Task: find the pressure at which CdSnO2 (P4mm) has a mean nearest-neighbour distance of 2.1627 Å, within 0.0009 Å. The runs use LDA in CP2K. We can run the calculation at 0, 1.5, 3 and 4.5 GPa only.

First run: 0 GPa. Result: 2.1784 Å. At this point the value is too high. The next setting follows from a known fact: pressure usually brings the atoms closer together. So we take 1.5 GPa. This gives 2.1709 Å.

From the last two runs, a straight line puts the target at about 3.1 GPa. The nearest setting is 3 GPa. There we get 2.1652 Å. This moved toward the target, but not far enough. The next run is at 4.5 GPa. It gives 2.1609 Å. The search ends without a match. 2.1627 Å falls between the results of the neighbouring settings 3 GPa and 4.5 GPa, but neither is within the tolerance. The closest is 4.5 GPa, at 2.1609 Å. Interpolating in a straight line gives about 3.9 GPa.